**Target lattice parameter a of CoNi2Si6 (I4/mmm) by varying the pressure**

We searched for the pressure that brings the lattice parameter a of CoNi2Si6 (I4/mmm) to 3.7432 Å within 0.0020 Å, using PBEsol in VASP 6.6.1. Runs are available only at 0, 1.5, 3, 4.5 and 6 GPa.

First result: 3.7537 Å, at 4.5 GPa. The current value is too high. Pressure usually shortens the lattice parameters, so 6 GPa is the next choice, and it gives 3.7440 Å. That matches 3.7432 Å within tolerance, so the search stops here, after two runs.